We want the density of states near the Fermi level of ReSeS (R3m) to equal 0.697 states/eV per atom, within 0.002 states/eV per atom. The setting we vary is the number of layers. Each run is a PBE+D3(BJ) calculation in VASP. Keep in mind that only a few settings are available. They are 1, 2, 3 and 5 layers.

First we try 2 layers. We obtain 0.685 states/eV per atom.

The value falls short of the target. To learn which way to go, we need another point. At 5 layers we obtain 0.696 states/eV per atom.

We have hit the target within the tolerance. The search is over.